Target: a quasiparticle mass enhancement of 1.05, within 0.01. Candidates: 9 crystals of space group Fmmm. Method: PBEsol+DMFT in w2dynamics, one crystal per run. Before these calculations, all structures had been relaxed with r2SCAN. The DMFT results are for the paramagnetic state at 600 K.

The table below lists the maximum lasting d-shell moment of each candidate, taken from earlier calculations.

| candidate | max. lasting moment of a d shell (μB) |
|---|---|
| ZrMoSi | 0.12 |
| InRu2Pb3 | 0.18 |
| VW2Si6 | 0.21 |
| Al2Ni3Pt3 | 0.25 |
| W2MoSi6 | 0.00 |
| NbW2Si6 | 0.07 |
| TaMoSi | 0.14 |
| TaNbSi | 0.06 |
| In3Ru2Pb | 0.11 |

We rely on a trend seen earlier for crystals of space group Fmmm: where the maximum lasting d-shell moment is larger, the quasiparticle mass enhancement is mostly larger as well. This helps decide which candidate comes next.

Run 1: W2MoSi6, giving 1.02. That is below the target, so the next candidate should have a larger maximum lasting d-shell moment: TaNbSi, whose maximum lasting d-shell moment is 0.06 μB. It gives 1.05. This crystal meets the target of 1.05 within the tolerance, so it is the one we were looking for, found after two runs.